Task: find the biaxial strain in the (111) plane at which the volume per atom of ZnO (zinc blende) reaches 12.041 Å³, within 0.020 Å³. Calculations use PBEsol in Quantum ESPRESSO 7.5. The calculations cover 0, +1, +2 and +3 %. No other settings are available.

At +1 %, the first calculation gives 11.909 Å³.

Current result: too low. From physics, stretching a crystal usually gives it more volume. So the search moves to +2 %. Result: 12.037 Å³. The run at +2 % gives 12.037 Å³. This is within tolerance. Done in two runs.